The aim here is to find the share of Ga replaced by Al at which Ga4Sb3P (P-43m) has a band gap of 0.84 eV, within 0.04 eV. The band gap was calculated with PBEsol in the unnamed plane-wave code. Runs could be performed only at 0, 50, 75 and 100 %.

At 75 %, the first calculation yields 0.37 eV. The result is too low, but with only one point the direction of change is unknown. A second run at 0 % gives 0.00 eV. The last step took the value further from the target. Going the other way, to 100 %, gives 0.82 eV. This is within the tolerance of the target, and the search ends here.